To identify which of 12 crystals of two elements reaches a band gap of 1.139 eV within 0.200 eV, the band gap is calculated candidate by candidate with G0W0@PBEsol as implemented in VASP 6.6.1. Prior to these calculations, the structures were relaxed with PBE. For all candidates the mean atomic mass is available beforehand, as given below.

```
candidate,mean atomic mass (u)
CuCl (zinc blende),49
InP (wurtzite),73
CuBr (zinc blende),72
BaSe (rock salt),108
TiO2 (P4_2/mnm),27
LiC (Immm),9
BAs (zinc blende),43
Cu2O (Pn-3m),48
GeO2 (P3_121),35
GeO2 (I4_1/amd),35
CaF2 (rutile),26
TiO2 (I4_1/amd),27
```

In earlier results for crystals of two elements, crystals with a higher mean atomic mass were mostly found to have a smaller band gap, and this was taken into account in choosing the next candidate.

The first crystal examined is TiO2 (P4_2/mnm), and its band gap is 3.131 eV. To lower the result, a crystal with a higher mean atomic mass is selected: Cu2O (48 u). Its calculation yields 1.274 eV. This crystal meets the target within the tolerance and is thus the one being looked for.